The goal is a c-axis product of resistivity and mean free path of 13.994 ×10⁻¹⁶ Ω m² for PdTe2 (CdI2 type), within 0.080 ×10⁻¹⁶ Ω m². The setting varied is the biaxial strain in the (0001) plane. Calculations use PBEsol in GPAW. Calculations are restricted to the settings -0.8, 0, +0.8 and +1.6 %.

The first run is at 0 %. It gives 13.214 ×10⁻¹⁶ Ω m². The value is too low. One run is not enough to know which way to go. A second run at +0.8 % provides this. It gives 13.945 ×10⁻¹⁶ Ω m². The result matches the target of 13.994 ×10⁻¹⁶ Ω m² within the tolerance. No further runs are needed.